Maximum zone-centre phonon frequency without LO shift screening of crystals that contain zinc against a target value

Which of 9 crystals that contain zinc has a maximum zone-centre phonon frequency without LO shift of 313.54 cm⁻¹, within 10.00 cm⁻¹? To answer this, candidates are calculated one after another using PET-MAD-S 1.6 in UPET.

Earlier calculations give the following values of bulk modulus for the candidates.

```
candidate           bulk modulus (GPa)
HfZnN2 (R-3m)                    207.6
ZnGeSbP (Pmm2)                    61.1
VZn2Al (P4/mmm)                  119.5
ZnO (P4_2/mnm)                   137.6
Zn8Te3Se3S2 (Pm)                  57.6
TiZnCu2Se4 (I-42m)                67.6
Zn3CdSeS3 (Amm2)                  65.9
ZrZnCu2Se4 (I-42m)                65.5
CsZnBi (P4/nmm)                   15.3
```

The choice is guided by earlier results for crystals that contain zinc, in which a higher bulk modulus usually accompanies a higher maximum zone-centre phonon frequency without LO shift.

First to be calculated is ZrZnCu2Se4, with a maximum zone-centre phonon frequency without LO shift of 258.58 cm⁻¹. The value falls short of the target, so the next candidate should have a higher bulk modulus. TiZnCu2Se4, at 67.6 GPa, gives 306.30 cm⁻¹. This is the crystal that was sought, and the search ends here.